Which biaxial strain in the (001) plane gives ZrCo2SnH6 (Amm2) a volume per atom of 8.37 Å³, to within 0.01 Å³? We find out by calculating with PBEsol in VASP 6.6.1. Here the calculations cover -1.6, -0.8, 0, +0.8 and +1.6 % and no other settings.

Running first at 0 %, we get 8.45 Å³.

Right now we are too high. Here the physics helps: stretching a crystal usually gives it more volume. That points us to −0.8 %, which gives 8.38 Å³.

Close enough: the result sits within the tolerance, so the search ends here.